Searching zinc-doped crystals for a wanted maximum gap near the Fermi level

We look for a maximum gap near the Fermi level of 3.1 eV, to within 0.2 eV, among 12 zinc-doped crystals, calculating the candidates one by one with PBEsol in Quantum ESPRESSO. The table below gives the change in volume per atom for each candidate, as obtained in earlier calculations.

```
candidate,crystal structure,defect,change in volume (%)
AlInS3,R32,"Zn-doped, cell of 30 atoms",0.47
ScGaInN3,P3m1,"Zn-doped, cell of 24 atoms",0.38
GaAlN2,Pmn2_1,"Zn-doped, cell of 32 atoms",0.20
LiNbS3,R-3,"Zn-doped, cell of 30 atoms",-1.55
AlInAs2,P-4m2,"Zn-doped, cell of 32 atoms",-1.53
AlBP2,P-4m2,"Zn-doped, cell of 32 atoms",-0.88
Cd5Te4Se,R3m,"Zn-doped, cell of 30 atoms",-1.29
ScAlO3,R32,"Zn-doped, cell of 40 atoms",1.23
RbLiSe,P4/nmm,"Zn-doped, cell of 24 atoms",2.19
YGa3N4,P-43m,"Zn-doped, cell of 32 atoms",-2.79
GaAl3N4,Pm,"Zn-doped, cell of 32 atoms",0.83
BN,wurtzite,"Zn-doped, cell of 36 atoms",4.38
```

To choose the next candidate, we rely on a trend seen in earlier results for zinc-doped crystals: a larger change in volume per atom mostly comes with a larger maximum gap near the Fermi level.

1. The first candidate is Zn-doped ScAlO3, and its maximum gap near the Fermi level comes out as 4.3 eV.
2. Too high, so we move to a smaller change in volume per atom and try Zn-doped GaAlN2 (0.20 %). Its result is 2.7 eV.
3. From the last two results, a straight line reaches the target at a change in volume per atom of about 0.46 %. We take Zn-doped AlInS3 (0.47 %), the nearest remaining candidate, and get 1.4 eV.
4. For Zn-doped AlInS3 the result moved the wrong way, against the rule of thumb, which shows that the change in volume per atom does not settle everything. The search continues. To bring the result up, we choose Zn-doped GaAl3N4, whose change in volume per atom is larger at 0.83 %. The calculation gives 3.1 eV.

Its value matches the target of 3.1 eV within the tolerance, so this is the crystal the search was meant to find.